**Finding the share of As replaced by Sb at which GaAs (zinc blende) reaches a given volume per atom**

At which share of As replaced by Sb does the volume per atom of GaAs (zinc blende) reach 23.798 Å³, within 0.300 Å³? PBE calculations in Quantum ESPRESSO 7.5 answer this. Calculations are available only at the following settings: 0, 25, 50, 75 and 100 %.

A first run is made at 75 %. It gives 28.402 Å³. A second run is needed to find the direction, since the value is too high. At 50 % it gives 26.824 Å³. Drawing a straight line through the last two results puts the target near 2 %. At 0 %, the nearest setting, the value is 23.740 Å³. The value falls inside the tolerance around the target, 23.798 Å³, and the search ends.